For Re2PbO6 (R-3m), we seek the strain along [0001] under uniaxial stress giving a uniaxial stress of 9.31 GPa, with a tolerance of 0.90 GPa, from PET-MAD-S 1.6 calculations carried out in UPET. Calculations are available only at -2.4, -1.2, +1.2 and +2.4 %.

The first run, at +1.2 %, gives 4.43 GPa. The value so far is too low. Since more stretching needs more tensile stress, the next run used +2.4 %, which gave 8.87 GPa. With this, the search for 9.31 GPa is complete after two runs.